For PtS2 (single layer), the biaxial strain in its plane is sought at which the maximum zone-centre phonon frequency without LO shift equals 318.38 cm⁻¹ within 0.90 cm⁻¹. All runs use rSCAN in GPAW. Of all possible settings, only 0, +1.2, +2.4 and +4.8 % are covered by calculations.

Starting at +2.4 % yields 326.01 cm⁻¹. Too high, and with only one point the trend is unknown. A run at 0 % gives 337.43 cm⁻¹. On a straight line through the previous two results the target falls at about +4.0 %. Running at +4.8 %, the nearest setting, gives 318.76 cm⁻¹. With that, the result lies within the tolerance, and the search stops after three runs.